The aim is to identify, among 11 crystals of space group C222, one with a shear modulus of 16.83 GPa within 4.00 GPa. The candidates are calculated one after the other with PET-MAD-S 1.6 in UPET.

For each candidate, the volume per atom has already been calculated. The values are given below.

| candidate | volume per atom (Å³) |
|---|---|
| HfNb3Si8 | 14.85 |
| Ti8SeC2S | 15.79 |
| ZnGa8Pt | 18.49 |
| NbW2Ge6 | 15.31 |
| In3SbP2 | 28.52 |
| Ti2NbGe6 | 15.86 |
| ZrTaW2Si8 | 14.22 |
| Zr3HfO8 | 14.30 |
| V3Si4As2 | 13.19 |
| MgZnHgTe3 | 32.43 |
| In6AsP5 | 26.16 |

In earlier results for crystals of space group C222, the shear modulus mostly falls as the volume per atom rises, a larger volume per atom going with a lower shear modulus. This trend guides the selection. A value of 51.66 GPa results for Ti8SeC2S, the first candidate. Since the value exceeds the target, a candidate with a larger volume per atom is chosen, namely ZnGa8Pt (18.49 Å³). The calculation yields 15.71 GPa. With 15.71 GPa, ZnGa8Pt meets the target of 16.83 GPa, after two runs.